# Tuning the band gap of Al2GaAs2P (Cm) through the strain along [100] under uniaxial stress

The aim is to find the strain along [100] under uniaxial stress at which the band gap of Al2GaAs2P (Cm) equals 1.35 eV to within 0.01 eV. I use PBE calculations carried out with the unnamed code. The settings available to me were 0, +1.2, +2.4 and +3.6 %, and I have no results in between.

At 0 %, the first calculation yields 1.48 eV. My first result, obtained at one limit of the settings, exceeded the target. With only one direction left to explore, I ran +2.4 % next and obtained 1.35 eV. This is close enough to 1.35 eV to meet the tolerance, and I stopped there.